### Finding a target volume per atom among crystals of space group R3m that contain oxygen

We looked for a crystal among 11 crystals of space group R3m that contain oxygen whose volume per atom is 19.2 Å³, within 0.4 Å³, calculating one candidate at a time using r2SCAN in the unnamed plane-wave code.

For each candidate the mean atomic mass is already known. It is listed here.

| candidate | mean atomic mass (u) |
|---|---|
| ScZnInO4 | 41.31 |
| CuAg3SO | 72.54 |
| LiTiO2 | 21.70 |
| LiHO | 7.98 |
| HgSnCO | 86.83 |
| Na2V2S3O3 | 29.20 |
| TiSiO4 | 23.32 |
| Sc2O3 | 27.58 |
| SrZrO2 | 52.71 |
| AlGaCO | 31.18 |
| NaNbO3 | 32.78 |

Earlier data on crystals of space group R3m that contain oxygen point the way here. Those with a higher mean atomic mass mostly show a larger volume per atom.

The search begins with AlGaCO, which gives 12.0 Å³. The value falls short, which points to a crystal with a higher mean atomic mass. Next is CuAg3SO (72.54 u), giving 19.9 Å³. The result lies above the target. We therefore moved to a lower mean atomic mass and tried SrZrO2 (52.71 u), which gives 19.2 Å³. That settles it. This crystal is the one looked for, after three runs in total.